Target: a band gap of 1.99 eV, within 0.09 eV. Candidates: 11 crystals that contain cadmium. Each is calculated with PBE in SIESTA, one at a time.

The formation energy of each candidate is known from earlier calculations:

```
candidate,formation energy (eV/atom)
MgCd2MoO6 (I4/m),-1.752
Cd4HgS5 (I-4m2),-0.614
Cd3PbSe4 (Pm-3m),-0.506
ZnCd3Hg2Te6 (P3m1),-0.294
CdSb4 (P2_1/c),0.061
ZnCdW2O8 (P2),-1.902
CdRh2GePb2 (Fmm2),-0.080
CdHgSeS (P3m1),-0.524
Nb2Cd2O7 (Fd-3m),-2.178
Cd2Co6CN (P4/mmm),0.039
Mg6Zn3CdO10 (Pm),-2.284
```

The choice is guided by earlier results for crystals that contain cadmium. In these, the band gap is mostly smaller where the formation energy is higher.

1. A first calculation on Cd3PbSe4 gives 0.00 eV.
2. To bring the value up, a crystal with a lower formation energy is chosen. This is Nb2Cd2O7 (−2.178 eV/atom), which gives 1.99 eV.

This crystal matches the target. No further candidates are needed.